## Control of the band gap of AlGa2N3 (Immm) by strain along [100] under uniaxial stress

We searched for the strain along [100] under uniaxial stress at which the band gap of AlGa2N3 (Immm) equals 1.077 eV to within 0.007 eV. All runs used LDA as implemented in CP2K. Only the settings -3, -2, -1 and 0 % can be computed.

At 0 %, the first calculation gave 1.128 eV.

The search began at an extreme setting. That run gave a value above the target. All remaining candidates therefore lie on one side. The next run, at -2 %, gives 1.030 eV.

A linear estimate from the last two runs places the target near -1.0 %. We used the nearest available setting, -1 %, and obtained 1.080 eV.

This meets the tolerance. In total, the search required three runs.

A complete record of the runs, in the order in which they were made, is given in the table below.

| strain (%) | band gap (eV) |
|---|---|
| 0 | 1.128 |
| -2 | 1.030 |
| -1 | 1.080 |